The task is to find a crystal with a degree of spin polarisation near the Fermi level of 63 % among 11 crystals of space group C2/m. A result within 1 % counts. We run r2SCAN in the unnamed plane-wave code, one candidate at a time. The structures used here were not relaxed with the same method. They had been relaxed with PBE first.

The table below lists the mean atomic mass of each candidate. These values are already known.

```
candidate  mean atomic mass (u)
Fe2Co5                       58
Nb4CrN5                      49
FeNiPd2O4                    49
ZrVCr4C4                     40
Cd3CuO4                      58
Fe3Ni4                       57
CoNi2Pd                      71
CoNiPd2O4                    49
Ni3Pt                        93
FeNi                         57
Ni2AgAu                     106
```

For crystals of space group C2/m, past results show a trend. When the mean atomic mass is higher, the degree of spin polarisation near the Fermi level is mostly higher as well. We let this guide the search. The first candidate is CoNi2Pd. Its degree of spin polarisation near the Fermi level comes out at 73 %. Since the value exceeds the target, the next candidate should have a lower mean atomic mass. This is Cd3CuO4, at 58 u, which yields 93 %. With Cd3CuO4, we got further from the target, not closer. The rule of thumb failed here. Other factors matter besides the mean atomic mass. The search continues. Since the value exceeds the target, the next candidate should have a lower mean atomic mass. This is ZrVCr4C4, at 40 u, which yields 48 %. To bring the value up, the next candidate has a higher mean atomic mass: Fe3Ni4 (57 u). The result is 63 %. That is our crystal. In total we made four runs.